The target is a volume per atom of 14.17 Å³ for AlRu (CsCl type), with a tolerance of 0.06 Å³. The setting varied is the share of Ru replaced by Pt. Each run uses r2SCAN in VASP. The set of possible settings was limited to 0, 37.5, 62.5, 87.5 and 100 %.

At 62.5 %, the calculation yields 13.79 Å³. The target is higher than this. A second point at 100 % is taken to find the direction. It returns 14.41 Å³. The last two runs suggest, on a straight line, a setting of about 85 %. The closest available choice is 87.5 %, which gives 14.20 Å³. The result falls within the tolerance. In total, the search took three runs.